# Volume per atom of Ta4MoC5 (R-3m) as a function of biaxial strain in the (10-10) plane

Here the volume per atom of Ta4MoC5 (R-3m) should come out at 11.067 Å³, within 0.010 Å³. The unknown is the biaxial strain in the (10-10) plane. We search for it with CHGNet 0.3.0 runs in the chgnet package. Runs are only possible at -1.5, -0.75, 0, +0.75 and +1.5 %.

At 0 %, the starting point, the value is 11.109 Å³. The current value is too high. It is known that stretching a crystal usually gives it more volume. This points towards -0.75 %, which gives 11.060 Å³. The result falls within the tolerance. No further runs are needed. If the runs are interpolated, exactly 11.067 Å³ falls at about -0.643 %.